Locating a crystal with a given volume per atom among crystals that contain molybdenum

We have 9 crystals that contain molybdenum and want one with a volume per atom of 11.8 Å³, give or take 0.2 Å³. The volume per atom is obtained from PBEsol calculations in the unnamed code, for one candidate after another.

We already have the mean atomic mass for all candidates. These values are listed here.

| candidate | structure | mean atomic mass (u) |
|---|---|---|
| MoSiC | I4mm | 45.35 |
| TiNbMoC2 | R3m | 52.15 |
| MoGe | P2_13 | 84.29 |
| TiIr2Mo5 | P-4m2 | 114.01 |
| AlMoC2 | P-6m2 | 36.74 |
| V3Mo2 | R-3m | 68.95 |
| VMoGe4 | Cmmm | 72.90 |
| Ti2MoN3 | Immm | 38.95 |
| W3Mo2N5 | Cm | 81.35 |

In earlier results for crystals that contain molybdenum, candidates with a higher mean atomic mass have mostly had a larger volume per atom, which points the search in a useful direction.

For the first candidate, MoSiC, the calculation gives 11.4 Å³. That is too low, so next we take a crystal with a higher mean atomic mass: TiNbMoC2, whose mean atomic mass is 52.15 u. It gives 11.9 Å³. This is the crystal we were looking for, and the search ends here.